Locating the biaxial strain in the (0001) plane at which CuAg5Sn6 (P-3m1) attains a given density

The aim here is to find the biaxial strain in the (0001) plane for which CuAg5Sn6 (P-3m1) has a density of 8.396 g/cm³, within 0.008 g/cm³, using PBE+D3(BJ) calculations in VASP. Runs are limited to -1.5, -1, -0.5 and 0 %, and no intermediate settings are available.

At 0 %, the starting point, the result is 8.291 g/cm³. Physically, stretching a crystal usually lowers its density. As the value so far is too low, the next run was made with −1 %, which yields 8.395 g/cm³. With this, the target of 8.396 g/cm³ is met within the tolerance, and the search stops here.